**A crystal with a chosen lattice parameter c among crystals of space group I4_1md that contain oxygen**

The question is which of 9 crystals of space group I4_1md that contain oxygen has a lattice parameter c of 6.2143 Å, to within 0.0200 Å. We answer it with CHGNet 0.3.0 calculations in the chgnet package, one candidate at a time.

For every candidate, the mean atomic mass is already known and appears in the following table.

| candidate | mean atomic mass (u) |
|---|---|
| ZrHfO4 | 55.62 |
| HfTiO4 | 48.39 |
| IrWO4 | 73.34 |
| SiGeO4 | 27.45 |
| TaCrO4 | 49.49 |
| VSnO4 | 38.94 |
| HfSiO4 | 45.10 |
| TaAlO4 | 45.32 |
| FeSbO4 | 40.27 |

Earlier results for crystals of space group I4_1md that contain oxygen show that those with a higher mean atomic mass mostly have a larger lattice parameter c, and this trend guides the choice among the candidates.

Starting with FeSbO4, we find a lattice parameter c of 6.2467 Å. To bring the value down, we select VSnO4, whose mean atomic mass of 38.94 u is lower, and obtain 6.2179 Å. The result identifies this crystal as the one sought.